Search among films with (10-10) faces for a given surface energy

Of 9 films with (10-10) faces, one is sought whose surface energy comes to 1.33 J/m², within 0.07 J/m². Each candidate is calculated in turn with EAM in LAMMPS. The following table lists the mean nearest-neighbour distance for every candidate, taken from earlier calculations.

| candidate | crystal structure | film | mean nearest-neighbour distance (Å) |
|---|---|---|---|
| MgAl(10-10) | R-3m | 9.6 Å | 2.7992 |
| WMo2(10-10) | CdI2 type | 15.3 Å | 2.7001 |
| Cu5W(10-10) | P6_322 | 11.7 Å | 2.4874 |
| Al(10-10) | hcp | 9.9 Å | 2.7298 |
| Ni2Cu7(10-10) | P-31m | 11.2 Å | 2.5109 |
| AuPd(10-10) | R-3m | 4.9 Å | 2.6650 |
| NiPt(10-10) | R-3m | 4.6 Å | 2.4708 |
| ZrTi(10-10) | P-3m1 | 5.3 Å | 2.9362 |
| Ru(10-10) | hcp | 7.1 Å | 2.6486 |

For films with (10-10) faces, earlier results link a larger mean nearest-neighbour distance to a lower surface energy in most cases. The choice of the next candidate follows this trend. The first candidate is Ru(10-10), with a surface energy of 2.93 J/m². The result is too high. A crystal with a larger mean nearest-neighbour distance follows, ZrTi(10-10) at 2.9362 Å, and gives 1.34 J/m². The result lies within the tolerance, so this crystal is the one sought. The search took two runs.